The task is to find which of 13 films with (0001) faces has an ionisation energy of 6.7 eV, within 0.3 eV. For this, the ionisation energy of one candidate after another is calculated with PBEsol, using GPAW.

Earlier calculations have provided the band gap of all candidates. They are collected in the following table.

| candidate | crystal structure | film | band gap (eV) |
|---|---|---|---|
| TiZnO3(0001) | R-3 | 9.2 Å | 3.142 |
| K3Sb(0001) | P6_3/mmc | 21.4 Å | 0.480 |
| Al8In2O15(0001) | – | 11 Å, In at the surface | 2.101 |
| Te(0001) | P3_221 | 11.9 Å | 0.202 |
| Ga2Se3(0001) | P6_122 | 12.8 Å | 1.046 |
| ScInO3(0001) | R-3 | 14.4 Å | 2.963 |
| Si4H(0001) | – | 13 Å, H-capped, H at the surface | 0.609 |
| CO2(0001) | P3_121 | 6.1 Å | 5.087 |
| CaSnO3(0001) | R-3 | 5.1 Å | 2.804 |
| Ti3Zn2O8(0001) | R-3m | 9.4 Å | 2.508 |
| Ga2O3(0001) | R-3c | 6.7 Å | 3.143 |
| LuF3(0001) | P-3c1 | 6.8 Å | 6.756 |
| Y2Al8O15(0001) | – | 11 Å, Y at the surface | 0.666 |

Among films with (0001) faces, a larger band gap has mostly been found together with a higher ionisation energy in earlier results. The search is guided by this rule.

To begin with, the ionisation energy of Si4H(0001) is calculated. It is 4.5 eV. This result is too low, so a crystal with a larger band gap is chosen next: Ti3Zn2O8(0001), whose band gap is 2.508 eV. It gives 6.8 eV. The crystal that was sought has thus been found.